Using PBE in VASP 6.6.1, I looked for the biaxial strain in the (001) plane at which the volume per atom of Cs2CdFeC6N6 (Fm-3m) equals 19.2 Å³ to within 0.1 Å³. I could only run the calculations at -2.4, -1.2, 0, +1.2 and +2.4 %, so the answer has to come from those settings.

My first run, at 0 %, gives 19.8 Å³. So far the value was too high. It is well established that stretching a crystal usually gives it more volume, so the next setting to try was −2.4 %, and it gave 19.2 Å³. This falls within the tolerance, and I stopped there.